# Searching crystals of space group P3m1 for a target maximum zone-centre phonon frequency without LO shift

Which of 12 crystals of space group P3m1 has a maximum zone-centre phonon frequency without LO shift of 251.65 cm⁻¹, within 40.00 cm⁻¹? We calculate the maximum zone-centre phonon frequency without LO shift one candidate at a time with MACE-MPA-0 in MACE 0.3.16.

We start from the mean atomic mass, already known for all candidates:

| candidate | mean atomic mass (u) |
|---|---|
| Y2Al3BN6 | 29.47 |
| Si4Ge2PbC3 | 50.08 |
| CuAuSnBi | 147.05 |
| HfTa5Ge3C3 | 111.43 |
| InB2PN2 | 32.57 |
| AlGa4InP6 | 50.54 |
| ZnCdTe2 | 108.25 |
| Al3P2N | 26.15 |
| Zn5SnSe3S3 | 64.89 |
| Al4B4As3N5 | 27.87 |
| Al3CoAg2 | 59.27 |
| Mo2Si3C5 | 33.62 |

Among crystals of space group P3m1, a higher mean atomic mass mostly goes with a lower maximum zone-centre phonon frequency without LO shift, according to earlier results. This guides which candidate we try.

1. We start with Si4Ge2PbC3, which gives 795.94 cm⁻¹.
2. This is too high, so we move to a crystal with a higher mean atomic mass: ZnCdTe2, with 108.25 u. It gives 155.72 cm⁻¹.
3. The result is too low. Next comes Zn5SnSe3S3, whose mean atomic mass is lower at 64.89 u, and it yields 322.14 cm⁻¹.

We close the search with three runs done and no hit. The wanted crystal should have a mean atomic mass between 64.89 u and 108.25 u, according to the results and the search rule, but the list of untried candidates holds none in that range. The closest value belongs to Zn5SnSe3S3, at 322.14 cm⁻¹.